Which of 8 crystals that contain scandium has a formation energy of -0.8745 eV/atom, within 0.1000 eV/atom? We calculate the formation energy for one candidate at a time, using PBEsol in CP2K.

For each candidate, the volume per atom is already known from earlier calculations. The table shows these values.

```
candidate  structure  volume per atom (Å³)
ScTaO4        Cmc2_1                12.464
ScAl2GaN4         Cm                11.724
Y3Sc2BN6          Cm                12.794
ScAlP2        P4/mmm                17.486
LuScTa2O8         P2                11.857
LaScAl4        F-43m                20.251
ScTaO4        P2_1/c                11.721
ScGa2InS6      P-3m1                20.793
```

I used a trend from earlier results for crystals that contain scandium. In these, a larger volume per atom mostly comes with a higher formation energy.

Our first candidate is ScAl2GaN4, with a calculated formation energy of -1.2669 eV/atom.

The result is below the target. The next candidate should have a larger volume per atom. We choose Y3Sc2BN6, at 12.794 Å³. It gives -1.5165 eV/atom.

Y3Sc2BN6 did not behave as expected. Its result is further from the target. This shows that volume per atom is not the only factor. We keep searching. Since the result is too low, we look for a larger volume per atom. LaScAl4 has 20.251 Å³. Its result is -0.4407 eV/atom.

Fitting a straight line to the last two results, we expect the target at a volume per atom of about 17.244 Å³. The best match left is ScAlP2, with 17.486 Å³. This gives -0.8959 eV/atom.

That matches the target of -0.8745 eV/atom within the tolerance. The search ends with this crystal.